Calculations with SCAN in VASP were used to determine at which biaxial strain in the (010) plane the density of TaAu3Te2S2 (Cmm2) came to 8.560 g/cm³, within 0.010 g/cm³. Runs were possible at -2.4, -1.6, -0.8 and 0 % and at no intermediate or further settings.

At 0 %, the first run gave 8.370 g/cm³.

Because stretching a crystal usually lowers its density, and the value obtained so far was too low, the appropriate next setting was −1.6 %. It gave 8.562 g/cm³.

The result lay within the tolerance of the target, so the search for 8.560 g/cm³ was complete after two runs.

Between the runs, an interpolation gave about −1.583 % as the setting for exactly 8.560 g/cm³.